Screening crystals that contain ruthenium by mean nearest-neighbour distance

Using RPBE in VASP, I calculate the mean nearest-neighbour distance of 13 crystals that contain ruthenium one at a time until one gives 2.65 Å within 0.02 Å. The table gives the known mean atomic mass of each candidate.

<table>
<tr><th>candidate</th><th>structure</th><th>mean atomic mass (u)</th></tr>
<tr><td>RuGe</td><td>CsCl type</td><td>86.8</td></tr>
<tr><td>Nb4Ru2CN</td><td>P-3m1</td><td>75.0</td></tr>
<tr><td>NiPdRuSi6</td><td>P3m1</td><td>48.3</td></tr>
<tr><td>Ni2Pt2RuSi4</td><td>P3m1</td><td>80.1</td></tr>
<tr><td>Ni2RuSi6</td><td>I4/mmm</td><td>43.0</td></tr>
<tr><td>RuAs2</td><td>Pnnm</td><td>83.6</td></tr>
<tr><td>FeNi4Ru3</td><td>R-3m</td><td>74.2</td></tr>
<tr><td>RuSn2</td><td>rutile</td><td>112.8</td></tr>
<tr><td>HfRuSn2O6</td><td>P4/mmm</td><td>61.3</td></tr>
<tr><td>TiRu</td><td>CsCl type</td><td>74.5</td></tr>
<tr><td>FeRuBi2O6</td><td>R3</td><td>67.1</td></tr>
<tr><td>AlCu2Ru</td><td>F-43m</td><td>63.8</td></tr>
<tr><td>Ti2FeRuO6</td><td>R3</td><td>34.9</td></tr>
</table>

Among crystals that contain ruthenium, those with a higher mean atomic mass have mostly shown a larger mean nearest-neighbour distance in earlier results. I relied on this when selecting candidates.

1. The first candidate is Nb4Ru2CN, with a mean nearest-neighbour distance of 2.34 Å.
2. That is too low, so I take a crystal with a higher mean atomic mass next: RuSn2, with 112.8 u. It gives 2.64 Å.

With this result, the search is complete. This is the crystal I was after.